Crystals that contain aluminium with a desired band gap

Using CP2K with PBE+D3, we screen 12 crystals that contain aluminium one by one for a band gap of 0.619 eV within 0.070 eV. Earlier calculations give the formation energy of each candidate:

```
candidate	formation energy (eV/atom)
AlGa2P3 (P3m1)	-0.552
Al4SbAs3 (P3m1)	-0.378
AlGaO3 (R3c)	-2.453
AlGa2InBiSbAs2 (Pm)	-0.188
AlGaH6 (Imma)	0.126
AlGa2SbAs2 (Cm)	-0.318
AlGa4As5 (R3m)	-0.378
Al5Hg (P2/m)	0.092
Al6Sb5As (Cm)	-0.215
GaAlAs2 (P3m1)	-0.409
MgAl7 (P-6m2)	0.028
AlTlAsP (P3m1)	-0.142
```

Earlier results for crystals that contain aluminium show that a higher formation energy mostly goes with a smaller band gap, which guides the choice.

We start with MgAl7, whose band gap comes out as 0.000 eV. Too low. A lower formation energy is needed, so Al4SbAs3 (formation energy -0.378 eV/atom) is calculated, giving 0.573 eV. With this result, the crystal matching 0.619 eV is found.